Finding the biaxial strain in the (001) plane that gives Ni4Mo (I4/m) a target density

We look for the biaxial strain in the (001) plane at which Ni4Mo (I4/m) has a density of 9.359 g/cm³, within 0.005 g/cm³, using PBE calculations in VASP. Calculations are available only at the following settings: 0, +0.5, +1 and +1.5 %.

We start at +1.5 % and obtain 9.296 g/cm³. The value so far is too low. Since stretching a crystal usually lowers its density, the next run moves to +1 %, which gives 9.328 g/cm³.

The linear estimate from the last two runs is about +0.52 %. We take +0.5 %, the nearest setting available, and obtain 9.362 g/cm³. The search is complete, since the result now meets the target of 9.359 g/cm³ within the tolerance. It used three runs.